Selecting from crystals of space group R3m that contain tin on the basis of mean nearest-neighbour distance

Which of 10 crystals of space group R3m that contain tin has a mean nearest-neighbour distance of 2.564 Å, within 0.010 Å? The mean nearest-neighbour distance is calculated with PBEsol in CP2K 2026.2 for one candidate at a time.

The following table gives the known mean atomic mass of each candidate.

```
candidate,mean atomic mass (u)
SiSn2Pb,118
Pd5SnPb,123
Cd3Sn2Te4Se,116
YNbNi2Sn2,89
YVNi2Sn2,82
SiGeSn2,85
Ge2SnPb5C2,132
YTaNi2Sn2,104
Si9GeSn6,65
GeSnTeS,88
```

Among crystals of space group R3m that contain tin, a higher mean atomic mass has mostly gone with a larger mean nearest-neighbour distance in earlier results, and this guides the search.

The first candidate is YVNi2Sn2, and its mean nearest-neighbour distance comes out as 2.496 Å.

Next, because the value is too low, comes YNbNi2Sn2, whose mean atomic mass of 89 u is higher. Its result is 2.561 Å.

Since this is within the tolerance of the target value, this crystal is the one that was looked for, found after two runs.